The question is which of 13 crystals that contain mercury has an isotopically pure lattice thermal conductivity at 300 K of 1.69 W/(m K), within 0.08 W/(m K). The isotopically pure lattice thermal conductivity at 300 K is calculated for one candidate at a time with PBEsol in VASP.

From earlier calculations, transverse speed of sound is available for every candidate and is given in the table below.

```json
[
  {"candidate": "MgHg2S3 (Imm2)", "transverse speed of sound (km/s)": 1.7},
  {"candidate": "HgS (zinc blende)", "transverse speed of sound (km/s)": 1.4},
  {"candidate": "Cd2HgS3 (Imm2)", "transverse speed of sound (km/s)": 1.7},
  {"candidate": "MgHgSe2 (P3m1)", "transverse speed of sound (km/s)": 1.5},
  {"candidate": "Cu2HgGeTe4 (I-42m)", "transverse speed of sound (km/s)": 1.8},
  {"candidate": "Mg3HgSe4 (P-43m)", "transverse speed of sound (km/s)": 1.8},
  {"candidate": "Hg3TeS2 (I-4m2)", "transverse speed of sound (km/s)": 1.3},
  {"candidate": "HgCdTe2 (P-4m2)", "transverse speed of sound (km/s)": 1.4},
  {"candidate": "CdHgS2 (P-4m2)", "transverse speed of sound (km/s)": 1.6},
  {"candidate": "Cd2HgTe3 (P3m1)", "transverse speed of sound (km/s)": 1.4},
  {"candidate": "Hg4SeS3 (Pmm2)", "transverse speed of sound (km/s)": 1.4},
  {"candidate": "InAgHg2Te4 (I-42m)", "transverse speed of sound (km/s)": 1.4},
  {"candidate": "K2HgO2 (I4/mmm)", "transverse speed of sound (km/s)": 1.8}
]
```

Previous results on crystals that contain mercury were used as a guide. For these, a higher transverse speed of sound has mostly been accompanied by a higher isotopically pure lattice thermal conductivity at 300 K.

The first candidate is MgHgSe2, for which an isotopically pure lattice thermal conductivity at 300 K of 2.09 W/(m K) is obtained.

Too high a value is obtained, so the search moves to a lower transverse speed of sound. HgS, at 1.4 km/s, gives 1.67 W/(m K).

This crystal is thus the one that was sought, found after two runs.